The search covers 10 crystals of space group Pm, with the aim of finding a formation energy of -0.615 eV/atom (tolerance 0.040 eV/atom). Candidates were calculated one after another with r2SCAN+D3(BJ) in GPAW.

For all candidates, the mean atomic mass is already known and is given in the following table.

| candidate | mean atomic mass (u) |
|---|---|
| Ti2WMoS8 | 52.7 |
| NbMo3Se2S6 | 60.9 |
| Sb8Te5SeS6 | 94.2 |
| PtW2MoTe8 | 140.0 |
| Hf2Sn2Te4SeS3 | 106.7 |
| ZrTaW2Se6S2 | 98.1 |
| Hf2Mo2Te5S3 | 106.9 |
| TaNbW2Se7S | 102.2 |
| TaInSe2S2 | 86.3 |
| CdSn5O6 | 66.8 |

For crystals of space group Pm, earlier results indicate that the formation energy tends to be higher when the mean atomic mass is higher. This was used to select the next candidate.

The first candidate is Ti2WMoS8, with a formation energy of -1.219 eV/atom.

This is below the target, so a crystal with a higher mean atomic mass was chosen next: Sb8Te5SeS6, whose mean atomic mass is 94.2 u. It gives -0.236 eV/atom.

From a straight line through the previous two results, the target corresponds to a mean atomic mass of about 78.2 u. TaInSe2S2, at 86.3 u, is nearest among those left. Its result is -0.835 eV/atom.

The search was stopped after three runs. According to the results so far and the rule used to select candidates, the sought crystal should have a mean atomic mass in the range 86.3 u to 94.2 u. No untried candidate lies in this range, and the closest value obtained was -0.835 eV/atom, for TaInSe2S2.